Our question concerns GaCuO2 (P6_3/mmc): for which biaxial strain in the (0001) plane is its maximum zone-centre phonon frequency without LO shift equal to 735.93 cm⁻¹, within a tolerance of 0.60 cm⁻¹? We answer it by calculation, using the unnamed plane-wave code with PBEsol. The calculations can be carried out only at the following settings: 0, +1, +2 and +3 %.

The first run, at 0 %, gives 748.55 cm⁻¹. Since the first run sat at the edge of the available settings and its value was too high, the remaining settings all lie on one side. Of these, +2 % is tried next and gives 740.20 cm⁻¹. If we draw a straight line through the last two runs, it meets the target at roughly +3.0 %. We therefore take the nearest available setting, +3 %, and obtain 735.95 cm⁻¹. This lies within the tolerance, and we stop the search at this point.